Solution: choosing the biaxial strain in the (001) plane that gives LiPtSi (half-Heusler) its wanted volume per atom

The task is to find the biaxial strain in the (001) plane at which LiPtSi (half-Heusler) has a volume per atom of 15.539 Å³, within 0.020 Å³. The runs use PBEsol in GPAW. The setting must be one of 0, +1, +2 and +3 %, as no other runs are possible.

At +1 %, the first run gives 15.440 Å³. Next step: +3 %, chosen because the value is too low and stretching a crystal usually gives it more volume. This run gives 15.665 Å³.

By a linear estimate from the last two runs, the target lies near +1.9 %. The closest setting available, +2 %, gives 15.550 Å³. Since this lies within the tolerance of the target value, no further runs are needed.